**Finding the biaxial strain in the (0001) plane that gives Ti (hcp) a target volume per atom**

This workflow looks for the biaxial strain in the (0001) plane that brings the volume per atom of Ti (hcp) to 17.161 Å³, with a tolerance of 0.020 Å³. The calculations use PBEsol in GPAW 26.7.0. No run can be made at settings other than 0, +0.8, +1.6 and +2.4 %.

The first run, at 0 %, gives 16.693 Å³.

A result that is too low can be corrected with a known relation, namely that stretching a crystal usually gives it more volume. Following it, the search continues at +0.8 %, which gives 16.843 Å³.

The last two results define a straight line that reaches the target at about +2.50 %. Since the closest setting available is +2.4 %, the next run uses it and gives 17.165 Å³.

That is close enough to the target of 17.161 Å³, and the search stops after three runs.

Here is the complete set of runs from this workflow, arranged by the order of execution.

```
strain (%)  volume per atom (Å³)
0                         16.693
0.8                       16.843
2.4                       17.165
```